At which biaxial strain in the (001) plane does the strain normal to the plane of SiGe (Pmma) reach 0.845 %, within 0.080 %? To answer this, we ran Tersoff calculations in LAMMPS 22 Jul 2025. Runs exist for -1, -0.5, +0.5 and +1 % and for no other settings.

We start at +0.5 %, which gives -0.420 %. So far the result is too low. We know that a crystal that is stretched in a plane usually gets thinner across it, so the search moves to -0.5 %. That run gives 0.423 %. Going by a straight line through the last two runs, the target should be at about -1.00 %. Running at the nearest setting, -1 %, gives 0.853 %. This lands within the tolerance around the target of 0.845 %, so no further runs are needed.

To keep track, the runs above are listed again in the table, in the same order in which they were made.

| strain (%) | normal strain (%) |
|---|---|
| 0.5 | -0.420 |
| -0.5 | 0.423 |
| -1 | 0.853 |